### Maximum gap near the Fermi level screening across point defects in crystals that contain selenium

Question: which of 11 point defects in crystals that contain selenium has a maximum gap near the Fermi level of 0.93 eV, within 0.02 eV? The maximum gap near the Fermi level is calculated with PBE+D3(BJ) in the unnamed code, one candidate at a time. Earlier calculations give the following values of the distance to the site's neighbours for the candidates.

```
candidate  crystal structure                                                                 defect  mean distance to neighbours (Å)
SiSeS                   Pban                                             As-doped, cell of 48 atoms                           2.3560
ZrSeS                   C2/m                                             Br-doped, cell of 36 atoms                           2.8145
Sb2Se3                  Pnma                                              I-doped, cell of 40 atoms                           3.1431
GaInTeSe                 R3m                                                               11.1% Si                           2.6246
W2Mo2SeS7                 Cm                                             Sb-doped, cell of 24 atoms                           2.5401
Sb4Te3Se3                 Pm                                             Si-doped, cell of 40 atoms                           2.8289
MoSe2                    R3m  As-doped, −0.75% biaxial strain in the (0001) plane, cell of 36 atoms                           2.5350
W4Te3Se5                  Cm                                             Cl-doped, cell of 24 atoms                           2.5033
Mo2Te3Se                P3m1                                             Br-doped, cell of 24 atoms                           2.6282
W2Mo2Se7S                 Cm                                                                12.5% V                           2.4701
In4TeSe2S               P3m1                                             Br-doped, cell of 32 atoms                           2.8552
```

Trend for point defects in crystals that contain selenium from earlier results: larger distance to the site's neighbours, mostly smaller maximum gap near the Fermi level. The search follows this trend. Starting with Sb-doped W2Mo2SeS7 gives 0.36 eV. This is too low, so a crystal with a smaller distance to the site's neighbours is next: As-doped SiSeS, with a distance to the site's neighbours of 2.3560 Å. It gives 0.94 eV. This crystal satisfies the tolerance for the target value 0.93 eV, which ends the search after two runs.